**Selecting among crystals that contain tin by formation energy**

Among 8 crystals that contain tin, one is to be found whose formation energy equals -2.3999 eV/atom within a tolerance of 0.1000 eV/atom. The candidates are calculated one after another, with PBEsol in Quantum ESPRESSO 7.5.

The volume per atom of each candidate is known from earlier calculations and is listed in the table below.

```
candidate            volume per atom (Å³)
LiSnPb2 (Heusler)                  26.148
Na2SnTeO6 (R-3)                    11.781
HfSn3O8 (P-4m2)                    11.320
Li4InAu2Sn (R3m)                   16.585
Cu2AgAuSn2 (I4mm)                  17.736
HfTiSiSnO8 (I-4m2)                 11.277
Ni6Cu2AuSn3 (P-3m1)                13.297
GeSn (P3m1)                        28.624
```

The selection is guided by earlier results for crystals that contain tin, in which a larger volume per atom mostly accompanies a higher formation energy. The search is begun with GeSn, for which 0.0820 eV/atom is obtained. A value above the target calls for a crystal with a smaller volume per atom. The choice falls on Ni6Cu2AuSn3 (13.297 Å³), which yields -0.1532 eV/atom. The value lies above the target. A candidate with a smaller volume per atom is therefore needed, and HfSn3O8, with 11.320 Å³, is calculated, giving -2.1090 eV/atom. As the result is too high, HfTiSiSnO8 is taken next, its volume per atom of 11.277 Å³ being smaller. The calculation gives -2.6311 eV/atom. On the basis of the results obtained and the rule used to guide the search, the required crystal is expected to have a volume per atom between 11.277 Å³ and 11.320 Å³. None of the candidates not yet calculated falls within this interval. The closest value found is that of HfTiSiSnO8, -2.6311 eV/atom, and the search is therefore ended after four runs.